# Identifying, among crystals that contain aluminium, a crystal of given density

Among 13 crystals that contain aluminium, one with a density of 3.9 g/cm³ to within 0.3 g/cm³ is sought. Candidates are calculated one after another, using r2SCAN in GPAW.

For each candidate, the mean atomic mass is known in advance. The values are as follows.

```
candidate          mean atomic mass (u)
NaAl2AgSe4 (I-4)                  62.59
AlIn2SbAs2 (Imm2)                 88.04
Al3PN2 (Imm2)                     23.32
AlIrMo6 (Pm-3)                    99.36
TaAlCoAg (F-43m)                  93.68
ScAlIn2N4 (Cm)                    44.70
Ti4AlInN2 (P-6m2)                 45.16
YAl3N4 (P3m1)                     28.23
TaNb2Al2W3 (C2)                  121.53
Al4SbP2N (P-4m2)                  38.21
Y6AlGaC2 (Fm-3m)                  65.42
AlBPN (R3m)                       20.69
Al3BAs2P2 (Pmm2)                  37.94
```

The selection relies on a trend seen in earlier results for crystals that contain aluminium: a higher mean atomic mass mostly accompanies a higher density.

Al3PN2 is calculated first. Its density is 2.9 g/cm³.

As the result lies below the target, Al3BAs2P2 is chosen next for its higher mean atomic mass of 37.94 u. It yields 3.3 g/cm³.

From the last two results, a linear estimate locates the target at a mean atomic mass of about 59.87 u. NaAl2AgSe4, at 62.59 u, is the closest candidate left and gives 4.1 g/cm³.

The value is within the tolerance of the target, so this is the crystal that was looked for, and three runs were needed.